Finding a crystal with a set volume per atom among crystals of space group Im-3m that contain hydrogen

My aim is a crystal among 13 crystals of space group Im-3m that contain hydrogen with a volume per atom of 19.9 Å³, give or take 0.7 Å³. I run PBE calculations in VASP for one candidate after another.

For every candidate I already have the mean atomic mass, given in this table.

| candidate | mean atomic mass (u) |
|---|---|
| Ca3H4 | 17.8 |
| Sn4H | 95.2 |
| MnH4 | 11.8 |
| BeH4 | 2.6 |
| Mo3H | 72.2 |
| MoH3 | 24.7 |
| GaH6 | 10.8 |
| Pb4H | 166.0 |
| BiH4 | 42.6 |
| CuH3 | 16.6 |
| TiH4 | 10.4 |
| Ti4H | 38.5 |
| AlH4 | 6.2 |

Earlier results for crystals of space group Im-3m that contain hydrogen show that those with a higher mean atomic mass mostly have a larger volume per atom, and I used this to guide my choice. The first candidate is Ti4H, with a volume per atom of 14.8 Å³. The value is below the target. I therefore chose Mo3H, with its higher mean atomic mass of 72.2 u, and got 14.9 Å³. The value is too low. So the next pick is Sn4H, whose mean atomic mass is higher, at 95.2 u. It gives 24.0 Å³. None of my three runs produced the crystal I was after. The results and the search rule place its mean atomic mass between 72.2 u and 95.2 u, and no untried candidate on my list has a value there. The closest was Sn4H, with 24.0 Å³.